**Search among crystals that contain lead for a specified density of states near the Fermi level**

The question is which of 14 crystals that contain lead has a density of states near the Fermi level of 0.23 states/eV per atom, within 0.02 states/eV per atom. Candidates were calculated one after another with LDA using Quantum ESPRESSO. The geometries were taken from an earlier relaxation with rev-vdW-DF2.

The candidates are listed below together with their known mean atomic mass.

```
candidate    structure  mean atomic mass (u)
GePb4C5            R3m                 96.15
SiPbSb2            R3m                119.70
Si3Sn2Pb2C3        R3m                 77.21
SnPbTe3            R3m                141.74
SnPbSe3            R3m                112.56
ZnPbO2            R-3m                 76.14
GePb2C           P-6m2                124.76
AlPd3Pb2Br2       Imm2                115.06
Si2SnPbC2         P3m1                 67.68
GePb2C2            R3m                102.21
Ge2PbC3           P3m1                 64.75
CdPbS2              Cm                 95.93
Si3PbC            C2/m                 60.69
PtSnPbC           P3m1                133.25
```

The selection was guided by earlier results for crystals that contain lead, in which a higher mean atomic mass is mostly accompanied by a higher density of states near the Fermi level. First, GePb2C was calculated, yielding a density of states near the Fermi level of 0.84 states/eV per atom. A crystal with a lower mean atomic mass was needed after this high value, and Si3PbC, at 60.69 u, was calculated, giving 0.22 states/eV per atom. This crystal is thus the one that was looked for, and no further candidates were calculated.